### ScAl2GaN4 (P-42m): density against biaxial strain in the (001) plane

Which biaxial strain in the (001) plane gives ScAl2GaN4 (P-42m) a density of 3.995 g/cm³, within 0.005 g/cm³? This is found by calculation, with PBEsol in VASP. The available settings are -1.6, -0.8, 0, +0.8 and +1.6 %, and no others.

The search begins at 0 %, which gives 4.017 g/cm³. The value so far is too high. Since stretching a crystal usually lowers its density, the next setting is +1.6 %, on the side this points to. It gives 3.974 g/cm³. A straight line through the two latest points meets the target at roughly +0.82 %. Next is +0.8 %, the nearest available, giving 3.994 g/cm³. That meets the target of 3.995 g/cm³ within the tolerance, so no further runs are needed.